## Finding the biaxial strain in the (0001) plane that gives Si2Ge (P-3m1) the density we want

We want the biaxial strain in the (0001) plane at which the density of Si2Ge (P-3m1) reaches 3.383 g/cm³, within 0.010 g/cm³, and we find it with PBEsol calculations in Quantum ESPRESSO. The runs are limited to 0, +1.2, +2.4 and +3.6 %, and nothing in between.

At 0 %, our first calculation gives 3.422 g/cm³. Right now we are too high. Here the physics helps: stretching a crystal usually lowers its density. That points us to +1.2 %, which gives 3.357 g/cm³. The target of 3.383 g/cm³ falls between the results for 0 % and +1.2 %, two neighbouring settings, but neither result lands within the tolerance. The closer one is +1.2 %, at 3.357 g/cm³. If we draw a straight line between the two results, it reaches 3.383 g/cm³ at about +0.7 %.